### Choosing the biaxial strain in the (001) plane to tune the band gap of GaPN2O (Cm)

At which biaxial strain in the (001) plane does the band gap of GaPN2O (Cm) reach 3.668 eV, within 0.080 eV? Calculations with PBEsol in SIESTA 5.4.2 answer this. The possible settings are -3, -1.5, 0, +1.5 and +3 %, and no others.

A first calculation at +3 % yields 2.663 eV.

Since the first run was already at an end of the range and came out too low, all remaining settings lie on one side. +1.5 % is next and gives 3.176 eV.

A straight line through the last two runs reaches the target near +0.1 %. The nearest available setting, 0 %, gives 3.681 eV.

The result is within tolerance, which ends the search after three runs.